Search among crystals that contain copper for a crystal with a given formation energy

Aim: a crystal among 10 crystals that contain copper with a formation energy of -0.187 eV/atom, within 0.020 eV/atom. Method: HSE06 in the unnamed code, one candidate at a time.

The table below lists the mean nearest-neighbour distance of each candidate, taken from earlier calculations.

```
candidate,mean nearest-neighbour distance (Å)
Ga2CuPSeS (C222_1),2.3428
Cu2AgSn (Amm2),2.7414
ZnCu2GeTe2Se2 (P1),2.4695
Cu5Pt3 (R-3m),2.6468
InCuSe2 (I-42d),2.4922
Cu3Au (P6_3/mmc),2.6172
Cu2HgGeTeSeS2 (Cm),2.3813
MgCuAgSiSe4 (I-4),2.3939
HfCuN2 (I4_1/amd),2.1301
La2CdCu (P4/mmm),3.2431
```

I guide the choice by a trend seen in earlier results for crystals that contain copper: those with a larger mean nearest-neighbour distance mostly have a higher formation energy.

The first candidate is InCuSe2, which gives -0.596 eV/atom. Too low. The next candidate has a larger mean nearest-neighbour distance: Cu2AgSn (2.7414 Å). The result is 0.015 eV/atom. Linear estimate from the last two results: the target at a mean nearest-neighbour distance near 2.6590 Å. The closest remaining candidate is Cu5Pt3, with 2.6468 Å, and it yields -0.188 eV/atom. This crystal is the one I was looking for, so the search ends here.